Out of 12 films with (001) faces, we want the one with a net spin moment per atom of 0.805 μB, within 0.060 μB. Candidates are calculated in turn with r2SCAN, using VASP 6.6.1. Before these calculations, the structures had been relaxed with PBE.

Earlier calculations provide the density of states near the Fermi level for every candidate, listed in the following table.

\begin{tabular}{lrrr}
\hline
candidate & crystal structure & film & DOS within 0.2 eV of the Fermi level (states/eV per atom) \\
\hline
Cs2Mo(001) & Pnma & 12.6 Å & 0.677 \\
Fe2Ni2Pt(001) & – & 13 Å, Pt at the surface & 0.704 \\
Mn2As(001) & P4/nmm & 12.6 Å & 0.575 \\
Li2MnCoAs2(001) & P-4m2 & 18.7 Å & 0.477 \\
Ni3Pd2(001) & C2/m & 10.9 Å & 1.056 \\
Co3Ir2(001) & Immm & 6.5 Å & 1.207 \\
Fe(001) & bcc & 5.7 Å & 0.991 \\
FeB(001) & Cmcm & 10.3 Å & 0.546 \\
Mn3CrB4(001) & – & 8 Å, Cr at the surface & 0.486 \\
MnB(001) & Pnma & 6.2 Å & 0.498 \\
MnGe(001) & P2\_13 & 7.1 Å & 0.590 \\
SrMnPbO4(001) & – & 12 Å, Pb at the surface & 0.088 \\
\hline
\end{tabular}

For films with (001) faces, earlier results point to a pattern: when the density of states near the Fermi level is higher, the net spin moment per atom is mostly larger as well. We choose candidates with that in mind.

1. For MnB(001), the first candidate, the net spin moment per atom is 1.320 μB.
2. Too high, which points to a lower density of states near the Fermi level. SrMnPbO4(001), at 0.088 states/eV per atom, gives 0.428 μB.
3. Too low. We move to a higher density of states near the Fermi level and take Li2MnCoAs2(001), with 0.477 states/eV per atom, which gives 0.831 μB.

So this crystal is the one we were looking for.